## Search over strain along [1-100] under uniaxial stress for a target volume per atom of AlInCu2O4 (P-3m1)

At which strain along [1-100] under uniaxial stress does the volume per atom of AlInCu2O4 (P-3m1) come to 11.90 Å³? The tolerance is 0.01 Å³. Runs are done with r2SCAN in the unnamed plane-wave code. The choice is limited to 0, +1.2, +2.4 and +3.6 %. Runs at other settings are not possible.

First setting 0 %. The value comes out as 11.76 Å³.

The result is too low. From physics, stretching a crystal usually gives it more volume. That points to +1.2 % as the next setting. +1.2 % gives 11.83 Å³.

A straight line through the last two runs reaches the target at about +2.4 %. The nearest available setting is +2.4 %. It gives 11.90 Å³.

This lies within the tolerance. The search ends.